It is asked at which strain along [001] under uniaxial stress the minimum direct gap of BiO2 (C2/c) reaches 1.42 eV, within 0.01 eV. The question is answered by calculations with TM in VASP 6.6.1. The settings open to calculation are restricted to 0, +1, +2 and +3 %.

The starting point is 0 %, for which 1.33 eV is found.

The first run was made at the outermost setting available, and the value it gave lies below the target. Only settings on one side therefore remain, and the next run is made at +1 %, which gives 1.42 eV. The tolerance is thereby met, and no further runs are needed.